### Tuning the lattice parameter c of In2SbP (R3m) by share of In replaced by Ga

For In2SbP (R3m), the lattice parameter c depends on the share of In replaced by Ga. This search finds the share of In replaced by Ga that gives a lattice parameter c of 14.584 Å, within 0.050 Å. The calculations are done with PBEsol in VASP. Only the settings 0, 37.5, 50, 75 and 100 % are available for runs.

Run one uses 50 %. It yields 14.078 Å. This value is too low. A single run does not show which direction raises it. A second run is therefore made at 37.5 %. It gives 14.196 Å. The direction was right, but the step was too small. A run at 0 %, further along, follows. The result is 14.590 Å. This value lies within the tolerance. The search is complete after three runs.